With PBEsol in VASP, the Young's modulus of 10 crystals of three elements is calculated in turn to find one within 10 GPa of 158 GPa.

For each candidate, the volume per atom is known from earlier calculations:

| candidate | volume per atom (Å³) |
|---|---|
| Al2BP3 (Imm2) | 17.17 |
| SnPbSe2 (P4/mmm) | 27.45 |
| CsYF4 (R-3m) | 17.97 |
| LiAgCl2 (R3m) | 22.71 |
| Sc2InN3 (Immm) | 11.67 |
| Be4Te3Se (P-43m) | 20.75 |
| AlCuS2 (I-42d) | 18.07 |
| NbReW2 (P4mm) | 15.83 |
| Ca2MgO3 (P-3m1) | 12.16 |
| Pb4Se3S (Pmmm) | 27.75 |

For crystals of three elements, earlier results link a larger volume per atom to lower values of Young's modulus in most cases, which guides the choice of candidate.

1. The first candidate is Sc2InN3, with a Young's modulus of 315 GPa.
2. This is more than the target, which points toward a larger volume per atom. AlCuS2, with 18.07 Å³, gives 95 GPa.
3. A straight line through the last two results puts the target at a volume per atom of about 16.24 Å³. Of the crystals left, NbReW2 comes nearest (15.83 Å³), and it gives 362 GPa.
4. Through the last two results, a straight line meets the target near a volume per atom of 17.54 Å³. Al2BP3, with 17.17 Å³, is closest of those left and gives 155 GPa.

This crystal is the one looked for, found after four runs.